## Screening films that contain aluminium by electron affinity

We have been working through 9 films that contain aluminium to find one with an electron affinity of 4.286 eV, within 0.050 eV, by calculating the electron affinity of each candidate in turn with r2SCAN in GPAW 26.7.0. Before these calculations, the crystal structures had been relaxed with PBEsol.

For each of the candidates, the band gap is available from previous calculations, as shown below.

```
candidate         crystal structure                    film  band gap (eV)
Al2GaSb3(11-20)                   –  9 Å, Sb at the surface          0.899
Al3AsP2(11-20)                 P3m1                   9.8 Å          1.198
Al2GaInP4(010)                   Cm                   5.9 Å          0.766
AlGaAsN(11-20)                 P3m1                   7.1 Å          0.828
AlGaBP3(010)                   Imm2                   7.2 Å          0.443
Al2GaAsP2(11-20)               P3m1                   7.8 Å          1.530
AlGa3As2P2(010)                  Cm                   9.8 Å          1.137
AlGa2P3(100)                  I-4m2                   3.9 Å          2.336
Al5As4P(100)                   Imm2                   4.0 Å          2.336
```

The selection was guided by the trend seen earlier for films that contain aluminium, in which a larger band gap mostly comes with a smaller electron affinity.

We began with AlGaBP3(010) and obtained an electron affinity of 4.799 eV.

With the value above the target, we moved to Al3AsP2(11-20), whose band gap of 1.198 eV is larger, and found 4.636 eV.

That was higher than wanted, so the search continued with Al2GaAsP2(11-20), which has a larger band gap at 1.530 eV. Its result was 4.234 eV.

After three runs, the search closes without finding the crystal it was looking for. The rule behind the search, applied to the results so far, calls for a band gap between 1.198 eV and 1.530 eV, but no candidate that remains untried lies within those bounds. Of the crystals computed, Al2GaAsP2(11-20) came closest, with 4.234 eV.